# Picking out a crystal of wanted electron affinity from single layers

Among 8 single layers, we look for an electron affinity of 3.2 eV within 0.1 eV. Candidates are run one after another with HSE03 in the unnamed plane-wave code. All crystal structures used here come from an earlier relaxation with PBEsol.

Below, each candidate is listed with its band gap from earlier calculations.

```
candidate,band gap (eV)
MgZnBr4,4.697
HfSeS,1.435
MgMnBr4,4.102
MgCdBr4,4.527
WSeS,2.071
TiS2,0.400
MgHgBr4,3.032
MoSeS,1.946
```

Earlier results for single layers show that those with a larger band gap mostly have a smaller electron affinity. This guides the choice of candidates.

1. Starting from MoSeS, the calculated electron affinity is 3.9 eV.
2. With the result too high, we turn to MgHgBr4, which has a larger band gap (3.032 eV). Result: 4.5 eV.
3. Against expectation, MgHgBr4 took the value away from the target. Clearly more than band gap matters here, and the search goes on. With the result too high, we turn to MgZnBr4, which has a larger band gap (4.697 eV). Result: 3.1 eV.

With this result, the crystal that was looked for is found after three runs.